The target is an elastic constant C33 of 316.18 GPa, within 8.00 GPa, among 12 crystals that contain rhodium. Calculations with MACE-MPA-0 in MACE were done for one candidate at a time. For each of the candidates, the formation energy is known from previous calculations. These values are given below.

| candidate | structure | formation energy (eV/atom) |
|---|---|---|
| Co2PtRh | P3m1 | 0.04 |
| NbRh6Ge6 | P6/mmm | −0.39 |
| CeIn3Hg2Rh | P-4m2 | −0.33 |
| PtRhW6 | P4/mmm | 0.05 |
| Rb4AuRhC4 | P-3m1 | 0.01 |
| Sr3Rh2O7 | I4/mmm | −1.93 |
| TiAl2Rh | P4/mmm | −0.65 |
| HfAlCoRh | P4mm | −0.73 |
| PtRh2 | R32 | 0.05 |
| Fe5CuRh4 | P4/m | 0.01 |
| Al2CoRh | P4/mmm | −0.83 |
| Ni2Rh | CdI2 type | 0.06 |

For crystals that contain rhodium, earlier results suggest that a higher formation energy usually goes with a higher elastic constant C33. This trend helped to decide which candidate to try next. First, Sr3Rh2O7 was calculated, and the result is 219.08 GPa. The value is below the target, so the next candidate has a higher formation energy. This is Al2CoRh (−0.83 eV/atom), which gives 311.88 GPa. As this falls within the tolerance, this crystal is the one sought, and no further crystals were examined.